Share of Al replaced by In needed for a given mean nearest-neighbour distance in AlSb (zinc blende)

Target: a mean nearest-neighbour distance of 2.6598 Å ± 0.0080 Å for AlSb (zinc blende). Setting varied: share of Al replaced by In. Method: PET-OMAD-S, run in UPET. Only the settings 0, 25, 50, 75 and 100 % are available for runs.

A first run at 100 % yields 2.8221 Å. An extreme setting was tried first, and its value is too high. The search therefore moves to the remaining side, starting with 75 %, which yields 2.7347 Å.

A linear estimate from the last two runs gives about 54 %. The next run uses the nearest setting, 50 %, and gives 2.7130 Å. The step helped but did not reach the target. A run further on, at 0 %, yields 2.6654 Å. This lies within the tolerance of the target, so no further run is needed. Total: four runs.